We want to find which of 13 crystals that contain scandium has a band gap of 1.408 eV, within 0.200 eV. We calculate the band gap for one candidate at a time with SCAN in VASP. The crystal structures come from an earlier relaxation with PBEsol.

We already know the mean atomic mass of all candidates, as the following table shows.

| candidate | structure | mean atomic mass (u) |
|---|---|---|
| MgSc3C | Pm-3m | 34 |
| ScFeBiSbO6 | R3 | 53 |
| YScInN3 | Imm2 | 48 |
| YSc3In2N6 | Pmm2 | 45 |
| MgSc2Se4 | spinel | 61 |
| ScBO3 | R-3c | 21 |
| Ba2ScNbO6 | P4/mmm | 51 |
| La2ScS3 | Immm | 70 |
| La2ScAlO6 | I4/m | 45 |
| ScCd2CuS4 | I-42m | 58 |
| ScHg2Se3F | P-6m2 | 100 |
| LaMgScO4 | I4mm | 39 |
| ScAlB2N4 | R3m | 19 |

Earlier results for crystals that contain scandium show that those with a higher mean atomic mass mostly have a smaller band gap. I use this to guide the choice.

We begin the search with ScBO3. Its band gap comes out as 4.908 eV.

Since the last value is too high, the next candidate is La2ScS3, with a higher mean atomic mass of 70 u. We obtain 0.000 eV.

The last two results suggest, by a straight line, a mean atomic mass of about 56 u for the target. Among the candidates left, ScCd2CuS4 (58 u) is nearest, and its result is 1.739 eV.

We fit a straight line to the last two results and obtain a mean atomic mass of about 60 u for the target. The closest remaining candidate, MgSc2Se4 with 61 u, gives 1.529 eV.

We reach the target with MgSc2Se4, which gives 1.529 eV, after four runs in total.